### Matching a target band gap within crystals with the wurtzite structure

Among 10 crystals with the wurtzite structure, one with a band gap of 1.09 eV is sought. The tolerance is 0.20 eV. Calculations use revPBE in Quantum ESPRESSO 7.5 and cover one candidate per run. Earlier calculations give the volume per atom for every candidate. The table lists them.

| candidate | volume per atom (Å³) |
|---|---|
| InP | 26.9 |
| AlSb | 30.5 |
| AlN | 10.8 |
| BN | 6.0 |
| GaN | 11.9 |
| GaP | 21.2 |
| ZnSe | 24.1 |
| ZnS | 20.7 |
| InN | 16.2 |
| InSb | 37.8 |

For crystals with the wurtzite structure, earlier results link the volume per atom to the band gap. A larger volume per atom mostly means a smaller band gap. Candidates are chosen accordingly.

The search starts with BN. The calculated band gap is 5.31 eV. Since the value is too high, AlSb follows. Its volume per atom of 30.5 Å³ is larger. The calculation gives 0.96 eV. This is the crystal looked for. The search concludes.